Finding the strain along [100] under uniaxial stress that gives Mg5ZnS6 (C2/m) a chosen transverse strain

The aim here is a transverse strain of 0.35 % for Mg5ZnS6 (C2/m), to within 0.05 %, by adjusting the strain along [100] under uniaxial stress. Each trial is a calculation with r2SCAN in VASP. Only the following settings can be computed: -2, -1, +1 and +2 %.

The search opens at +2 %, with a result of -0.43 %.

The value so far is too low. Since a crystal that is stretched in one direction usually shrinks across it, the next setting to try is +1 %, on the side this points to. It gives -0.22 %.

If the result changed in a straight line, the target would lie at about -1.7 %. The run at -2 %, the nearest available setting, gives 0.44 %.

One of the runs at -2 % and +1 % is above the target and the other below it. A run at -1 %, in between, gives 0.21 %.

The target of 0.35 % falls in the gap between two neighbouring settings, -2 % and -1 %. Both results stay outside the tolerance, so no setting qualifies. The best available is -2 %, giving 0.44 %, while a straight-line estimate between the two points to about -1.6 %.